This search looks for the pressure at which ZnCdSe2 (P3m1) has a maximum zone-centre phonon frequency without LO shift of 241 cm⁻¹, within 2 cm⁻¹. Each run uses PBEsol in the unnamed code. Runs are available only at 0, 2, 4 and 6 GPa.

The search starts at 0 GPa. The result is 209 cm⁻¹. The starting setting was the most extreme one available. Its value fell short of the target. Settings on the far side do not exist, so the search moved the other way. With 4 GPa, the value is 231 cm⁻¹. A linear estimate from the last two runs puts the target near 5.8 GPa. The closest setting is 6 GPa, which gives 241 cm⁻¹. This meets the target. At 6 GPa, the value is 241 cm⁻¹.